The task is to find, among 13 crystals of space group Cmmm, one whose effective electron mass is 0.49 mₑ within 0.02 mₑ. Candidates are calculated one by one with PBEsol, using VASP.

As a starting point, the minimum direct gap of each candidate is taken from earlier calculations and shown in the table.

| candidate | minimum direct gap (eV) |
|---|---|
| Hf2SiGeO8 | 1.576 |
| CaZnO2 | 1.911 |
| Sc2AlInN4 | 0.830 |
| InTl2I3 | 1.241 |
| Na6ICl5 | 4.463 |
| AgAsF4 | 1.885 |
| ZnCd3F8 | 2.726 |
| MgZnF4 | 4.820 |
| ZrGeO4 | 1.345 |
| TaAlO4 | 1.810 |
| CsSbI4 | 1.449 |
| TiSeO4 | 1.150 |
| NbAsO4 | 0.557 |

Previous results for crystals of space group Cmmm indicate that a larger minimum direct gap mostly comes with a larger effective electron mass. Candidates are chosen with this in mind.

The first candidate is ZnCd3F8, whose effective electron mass comes out at 0.42 mₑ. Below the target as it is, this result calls for a crystal with a larger minimum direct gap. The choice falls on Na6ICl5, with 4.463 eV, which gives 0.36 mₑ. Against expectation, the calculation for Na6ICl5 leads away from the target. Since the minimum direct gap does not account for everything, more candidates have to be tried. With the last value too low, MgZnF4 is taken next, as its minimum direct gap (4.820 eV) is larger. The calculation yields 0.50 mₑ. With this result inside the tolerance, the search among the crystals stops here.